The aim is the share of Ge replaced by Sn at which Si7Ge3C2 (Cm) has a density of 4.370 g/cm³, within 0.040 g/cm³. Runs with r2SCAN in VASP are used to find it. The available settings are limited to 0, 33.3, 66.7 and 100 %.

The search starts at 33.3 %, which gives 3.793 g/cm³. Since the value is too low and its trend unknown, the next run goes to 66.7 % and gives 3.987 g/cm³. The change was in the right direction but too small. Going further, to 100 %, gives 4.370 g/cm³. The target of 4.370 g/cm³ is met within the tolerance, and the search is complete.